Which of 11 films that contain scandium has an ionisation energy of 7.8 eV, within 0.1 eV? To find out, we calculate the ionisation energy with PBEsol in VASP 6.6.1 for one candidate after another. Earlier calculations give the band gap for every candidate, as shown in the following table.

\begin{tabular}{lrrr}
\hline
candidate & crystal structure & film & band gap (eV) \\
\hline
ScGaN2(11-20) & P3m1 & 6.7 Å & 2.009 \\
Sc2InN3(010) & Immm & 9.1 Å & 1.127 \\
YSc4InN6(110) & – & 9 Å, In at the surface & 0.396 \\
NaLi2Sc3N3Cl3(010) & Cm & 5.0 Å & 2.118 \\
ScAlO3(001) & Pnma & 4.9 Å & 3.396 \\
ScZnInO4(11-20) & R3m & 3.4 Å & 2.364 \\
ScAl2Ga3N6(10-10) & P31m & 4.8 Å & 1.727 \\
Y2Sc3N5(100) & – & 10 Å, Y at the surface & 0.302 \\
Sc3InN4(110) & P4/mmm & 9.0 Å & 0.998 \\
ScIn3O6(0001) & – & 10 Å, Sc at the surface & 2.025 \\
CsScF4(100) & I-4m2 & 4.1 Å & 6.106 \\
\hline
\end{tabular}

Among films that contain scandium, a larger band gap has mostly gone with a higher ionisation energy in earlier results. We use this to pick the next candidate.

The first candidate is NaLi2Sc3N3Cl3(010), whose ionisation energy comes out at 4.9 eV. The value lies below the target. The next candidate, CsScF4(100), has a larger band gap of 6.106 eV and yields 7.8 eV. This crystal meets the target of 7.8 eV, and the search stops after two runs.